**Finding the biaxial strain in the (001) plane that gives SiO2 (rutile) a target strain normal to the plane**

The aim is to find the biaxial strain in the (001) plane at which SiO2 (rutile) has a strain normal to the plane of -0.49 % (tolerance 0.09 %). Calculations were run with BKS in LAMMPS. The available settings are limited to -1.5, -0.75, +0.75 and +1.5 %.

Run 1 is at +1.5 % and gives -0.84 %.
The current value is too low, and a crystal that is stretched in a plane usually gets thinner across it. The search therefore continued with +0.75 %, which produced -0.44 %.
The value is accepted, being within the tolerance, and the search ends.